I went looking among 14 crystals that contain cadmium for one with a Young's modulus of 25 GPa (tolerance 4 GPa), running MACE with MACE-MPA-0 on one candidate after another.

Earlier calculations give the formation energy for each candidate, as follows:

| candidate | formation energy (eV/atom) |
|---|---|
| Cd2SiGeO6 (P2_1/c) | −1.734 |
| Mg2CdAsP (Pmm2) | −0.363 |
| MgAlIn3CdO8 (R3m) | −2.028 |
| Mg2ZnCdAgAu (P3m1) | −0.223 |
| La2CdSi (Amm2) | −0.467 |
| CaCd5O6 (P-62m) | −1.468 |
| Zn2Cd2Ge3SnO12 (R3) | −1.617 |
| Zn2Be3CdTe3Se3 (P31m) | −0.555 |
| Cd2Hg2SeS3 (R3m) | −0.389 |
| HoGa3Cd2Co (P-4m2) | −0.245 |
| CdTe (NiAs type) | −0.288 |
| Cd2MoC2 (Imm2) | 0.902 |
| CaZnCd2O4 (P3m1) | −1.671 |
| CdZnS2 (P3m1) | −0.701 |

I chose with one rule in mind: for crystals that contain cadmium, earlier results show the formation energy and the Young's modulus mostly move in opposite directions, so a higher formation energy points to a lower Young's modulus.

The first candidate was Zn2Cd2Ge3SnO12. Its Young's modulus is 85 GPa. That was too high. I tried CdZnS2 next, with a formation energy of −0.701 eV/atom, which is higher, and found 57 GPa. Too high. Next I took CdTe, whose formation energy is higher (−0.288 eV/atom), and got 26 GPa. So this one fits, and I did not need to look further.